# Which of the crystals of space group P4/mmm has the Debye temperature I want?

The question now is which of 16 crystals of space group P4/mmm has a Debye temperature of 267.9 K, to within 9.0 K. I calculate the Debye temperature with PET-OMat-S in UPET 0.3.1, one candidate at a time.

The table below lists the volume per atom of every candidate, taken from earlier calculations.

```
candidate   volume per atom (Å³)
Ti2Al12WMo                15.415
TiMo3                     15.719
Fe4CoPd5                  13.687
Ru2SiGe                   13.306
Co2AgIr                   13.652
Fe2PtRu                   13.174
ZrHfTi2N4                 10.904
HgRu2Si                   15.081
Ti2RhRu                   14.767
CoIr                      12.610
Na2AgN                    24.051
Ti2CuMo                   15.269
AlCu2W                    13.379
InNiCu2                   13.751
Co2IrRu                   12.391
NiAgRu2                   13.925
```

For crystals of space group P4/mmm, I know from earlier results that the Debye temperature mostly falls as the volume per atom rises. Where I need a lower Debye temperature, I pick a candidate whose volume per atom is larger.

I start with HgRu2Si, whose Debye temperature comes out at 321.1 K. Too high, then. I move to TiMo3, whose volume per atom is larger at 15.719 Å³, and get 317.4 K. The result is too high. The next candidate should have a larger volume per atom, so I take Na2AgN, with 24.051 Å³, and obtain 264.1 K. That is within the tolerance, so this is the crystal I was looking for.